**Tuning the volume per atom of Na3ClO (Pm-3m) by biaxial strain in the (001) plane**

This search looks for the biaxial strain in the (001) plane giving Na3ClO (Pm-3m) a volume per atom of 17.47 Å³, with a tolerance of 0.06 Å³. Each run is an LDA calculation in VASP 6.6.1. For reference, the available settings are -2, -1, 0, +1 and +2 %, and no others.

We begin at -2 %, which gives 16.34 Å³.

-1 % was chosen next because stretching a crystal usually gives it more volume and the last value was too low. It comes out at 16.61 Å³.

The last two runs, joined by a straight line, point to roughly +2.2 %. Running at +2 %, the nearest available, gives 17.44 Å³.

Inside the tolerance, so no further runs are needed. Three runs in all.